Search among crystals that contain platinum for a target density of states near the Fermi level

The question is which of 11 crystals that contain platinum has a density of states near the Fermi level equal to 0.451 states/eV per atom to within 0.020 states/eV per atom. Candidates are calculated one after another with revTPSS, using VASP 6.6.1. Prior to these calculations, all structures were relaxed with PBE.

Each candidate is listed with its mean atomic mass, which does not need to be calculated.

\begin{tabular}{lr}
\hline
candidate & mean atomic mass (u) \\
\hline
Al7Pt (R-3m) & 48 \\
Cu5Pt3 (P2/m) & 113 \\
PdPt3Si4 (I4mm) & 100 \\
NiPt4Ge5 (P3m1) & 120 \\
PtRuSiGe (P4mm) & 99 \\
MnCoPd3Pt3 (P-4m2) & 127 \\
CoPtGe2 (Pmc2\_1) & 100 \\
MnFe2Pt (Pmm2) & 90 \\
MnFe3Pt4 (I4/mmm) & 125 \\
PdPtPbSb (P3m1) & 158 \\
PdPtSbAs (P3m1) & 125 \\
\hline
\end{tabular}

In earlier results for crystals that contain platinum, crystals with a higher mean atomic mass mostly also had a higher density of states near the Fermi level, and this is used to direct the search. The first candidate is PdPtSbAs. Its density of states near the Fermi level is 0.553 states/eV per atom. Above target. Selecting a lower mean atomic mass: NiPt4Ge5, mean atomic mass 120 u, result 0.443 states/eV per atom. This crystal is the one sought, and the search ends.